The aim is to identify the biaxial strain in the (0001) plane for which AlGaInSb3 (P3m1) exhibits a minimum direct gap of 0.84 eV within 0.01 eV. The calculations employ HSE06 as implemented in VASP. The crystal structures entering these calculations had been optimized with PBEsol. The set of settings at which runs were possible comprises -3.6, -2.4, -1.2 and 0 % and no others.

A first calculation is made at -2.4 %, giving 0.82 eV.

The first value is below the target, and a single point cannot show the trend. A run at -3.6 % therefore follows, giving 0.84 eV. The result agrees with the target of 0.84 eV within the tolerance, which concludes the search.